This section looks for the pressure at which the volume per atom of KCdCO3F (P-6m2) is 13.134 Å³, within 0.090 Å³. All runs use PET-MAD-S 1.6 in UPET 0.3.1. Calculations can be carried out only at the following settings: 0, 1.5, 3 and 6 GPa.

The search starts at 0 GPa, which gives 13.934 Å³. So far the result is too high, and pressure lowers the volume per atom. This points to 1.5 GPa as the next setting, which yields 13.646 Å³.

The last two runs, joined by a straight line, put the target near 4.2 GPa. 3 GPa is the closest available setting and gives 13.391 Å³. The last step went the right way but not far enough, so the next run is at 6 GPa, further on. It gives 12.953 Å³. Since 3 GPa and 6 GPa are adjacent settings whose results enclose the target of 13.134 Å³, no further setting can be tried, and neither result is within the tolerance. The closest value is 12.953 Å³, from 6 GPa. By linear interpolation, the target would be reached at about 4.8 GPa.